Among 16 crystals that contain titanium, one with a formation energy of -1.9924 eV/atom, within 0.1000 eV/atom, was sought. Each candidate was calculated in turn with PBE in the unnamed plane-wave code. Values of the volume per atom were available from earlier calculations for all candidates. They are collected in the table below.

| candidate | volume per atom (Å³) |
|---|---|
| TiSiSnC (P3m1) | 18.281 |
| TiTaAlC (P-6m2) | 14.233 |
| LiTiO2 (I4_1/amd) | 8.792 |
| NaLaZrTiO6 (P2/m) | 12.864 |
| Ti3C2 (P6_3/mmc) | 12.395 |
| HfTi2Nb3N6 (Pmm2) | 10.626 |
| TiNbC2 (P-6m2) | 11.246 |
| Ti3GeO8 (P2/m) | 10.441 |
| HfTiZn2O6 (C2/m) | 12.720 |
| TiNbMo2O8 (C2/m) | 11.398 |
| TiMn2SnO6 (R3) | 11.667 |
| TiCo (R-3m) | 13.574 |
| TiAs (NiAs type) | 17.766 |
| Ti2CuAg (P4mm) | 15.831 |
| Ti4Al3Ga (Pmmm) | 16.104 |
| TiTaAlC (P-3m1) | 14.247 |

Earlier results for crystals that contain titanium showed that those with a larger volume per atom mostly had a higher formation energy. This guided the choice of candidates.

First, TiSiSnC was calculated, giving 0.6460 eV/atom. Being too high, this pointed to a crystal with a smaller volume per atom. The choice was TiMn2SnO6, with 11.667 Å³, and it gave -1.9247 eV/atom. With this, the crystal matching -1.9924 eV/atom had been found, after two runs.